Using the unnamed code with PBE, we go through 10 crystals of three elements, one at a time, to find a Debye temperature of 498.5 K within 10.0 K. From earlier calculations we already know the mean nearest-neighbour distance of each candidate:

```json
[
  {"candidate": "Al3As2P", "structure": "P3m1", "mean nearest-neighbour distance (Å)": 2.430},
  {"candidate": "AgHgPd2", "structure": "C2/m", "mean nearest-neighbour distance (Å)": 2.850},
  {"candidate": "GaInAs2", "structure": "R3m", "mean nearest-neighbour distance (Å)": 2.537},
  {"candidate": "In2AsO5", "structure": "P-1", "mean nearest-neighbour distance (Å)": 1.888},
  {"candidate": "In4PN3", "structure": "P-43m", "mean nearest-neighbour distance (Å)": 2.262},
  {"candidate": "TaAlRu2", "structure": "P4/mmm", "mean nearest-neighbour distance (Å)": 2.671},
  {"candidate": "SiGe3O8", "structure": "P2/m", "mean nearest-neighbour distance (Å)": 1.854},
  {"candidate": "CsRbBr2", "structure": "P4/mmm", "mean nearest-neighbour distance (Å)": 3.697},
  {"candidate": "ZrHf3O8", "structure": "P1", "mean nearest-neighbour distance (Å)": 2.089},
  {"candidate": "CsTe2O6", "structure": "R-3m", "mean nearest-neighbour distance (Å)": 2.111}
]
```

Among crystals of three elements, a larger mean nearest-neighbour distance has mostly gone with a lower Debye temperature in earlier results, which helps us decide what to try.

For GaInAs2, the first candidate, we obtain 263.1 K. Too low. We move to SiGe3O8, whose mean nearest-neighbour distance is smaller at 1.854 Å, and get 781.9 K. A linear estimate from the last two results points to a mean nearest-neighbour distance near 2.227 Å. Among those left, In4PN3 is closest with 2.262 Å, and its result is 331.5 K. Linear estimate from the last two results: a mean nearest-neighbour distance of about 2.111 Å. The nearest remaining candidate is CsTe2O6, with 2.111 Å, and it gives 451.3 K. Drawing a straight line through the two latest results suggests a mean nearest-neighbour distance of about 2.052 Å. The closest remaining candidate is ZrHf3O8 (2.089 Å), which gives 492.4 K. With this result within the tolerance, we have found our crystal after five runs in total.